The question is this. At which strain along [0001] under uniaxial stress does the Fermi velocity of PdTe (NiAs type) reach 5.512 ×10⁵ m/s, within 0.006 ×10⁵ m/s? Calculations with PBEsol+SOC in GPAW 26.7.0 will answer it. A prior relaxation with PBEsol provided the crystal structures. Calculations are available only at the following settings: -3.6, -2.4, -1.2 and 0 %.

A first calculation at -2.4 % yields 5.548 ×10⁵ m/s. This is too high. One run does not show which way to go. A second run is therefore made at -3.6 %. It gives 5.592 ×10⁵ m/s. Drawing a straight line through the last two points, we expect the target near -1.4 %. The run at -1.2 %, the nearest setting, gives 5.514 ×10⁵ m/s. That value falls within the tolerance, and the search stops here.